To establish the pressure at which the lattice parameter c of Al2O3 (R-3c) equaled 13.1340 Å to within 0.0080 Å, a series of BLYP calculations was run in Quantum ESPRESSO. Only the settings 0, 2, 4 and 6 GPa were available for the calculations.

The search began at 2 GPa, which gave 13.1925 Å. Because pressure usually shortens the lattice parameters and the last result was too high, the search proceeded to 4 GPa. This run gave 13.1523 Å.

Since the last change was in the correct direction but too small, we continued to 6 GPa and obtained 13.1135 Å. Although the target of 13.1340 Å lay between the results for the neighbouring settings 4 GPa and 6 GPa, neither was within the tolerance, and the search therefore found no suitable setting. The best result was 13.1523 Å, for 4 GPa. Interpolating linearly between the two gave an estimate of about 4.9 GPa.

Each run reported above appears in the table below, listed in the order in which it was made.

| pressure (GPa) | c (Å) |
|---|---|
| 2 | 13.1925 |
| 4 | 13.1523 |
| 6 | 13.1135 |